Searching among films that contain titanium for a target ionisation energy

The search covers 13 films that contain titanium, looking for an ionisation energy of 7.6 eV within 0.1 eV. I calculated the ionisation energy for one candidate at a time, with r2SCAN in the unnamed code. From earlier calculations, the mean nearest-neighbour distance of each candidate is already known:

```
candidate	crystal structure	film	mean nearest-neighbour distance (Å)
TiCoO3(0001)	R-3	14.0 Å	1.90
MgTiO3(0001)	R-3	4.6 Å	1.90
Hf2Ti2SeO7(100)	–	12 Å, Se at the surface	1.96
TiZnO3(0001)	R-3	18.4 Å	1.89
TiO2(110)	C2/m	7.2 Å	1.82
TiSiO4(100)	Cmmm	9.4 Å	1.77
Sr2TiO4(100)	I4/mmm	5.8 Å	2.09
LiLaTiO4(100)	P4/nmm	5.6 Å	2.00
TiS2(110)	Pca2_1	12.7 Å	2.35
KLaTi2O6(100)	I-42m	5.5 Å	1.97
TiGeO4(010)	Cmmm	9.6 Å	1.88
SrZrTiPbO6(100)	I-4	11.4 Å	2.05
BaTiAg2S4(010)	I222	3.5 Å	2.43
```

Earlier results for films that contain titanium show that those with a larger mean nearest-neighbour distance mostly have a lower ionisation energy. That gives a sensible way to choose which candidate to try.

Starting with KLaTi2O6(100), the calculated ionisation energy is 5.2 eV. Since the value falls short, the next candidate is TiO2(110), whose mean nearest-neighbour distance of 1.82 Å is smaller. The result is 7.6 eV. That is close enough to 7.6 eV, so the search stops with this crystal.